Sought: the share of Pt replaced by Ir that gives Ni3Pd2Pt3Si4 (Pm) a density of states near the Fermi level of 0.342 states/eV per atom, within 0.010 states/eV per atom. All runs were made with optB86b-vdW in VASP 6.6.1. The geometries were taken from an earlier relaxation with PBE. No settings other than 0, 33.3, 66.7 and 100 % were considered in the calculations.

A first run is made at 33.3 %. It gives 0.296 states/eV per atom. The value is too low. Since one run does not show which way to go, a second run is made at 66.7 %. It gives 0.346 states/eV per atom. The target 0.342 states/eV per atom is thereby reached within the tolerance, and no further runs were made.